Aim of this experiment: find the share of Hf replaced by Zr that brings the density of Hf3N4 (I-43d) to 6.4 g/cm³ (tolerance 0.2 g/cm³). Method: PBEsol, as implemented in the unnamed plane-wave code. No settings other than 0, 16.7, 66.7, 83.3 and 100 % can be used for a run.

We begin with 16.7 %, which yields 8.5 g/cm³. The result lies above the target. Since one run gives no direction, we probe at 0 % and get 9.2 g/cm³.

The last two runs, joined by a straight line, point to roughly 67 %. At 66.7 %, the nearest setting available, the result is 6.4 g/cm³. Since this value is within the tolerance, we stop here, after three runs.

For reference, all runs are collected in the following table in the order they were carried out.

| share replaced (%) | density (g/cm³) |
|---|---|
| 16.7 | 8.5 |
| 0 | 9.2 |
| 66.7 | 6.4 |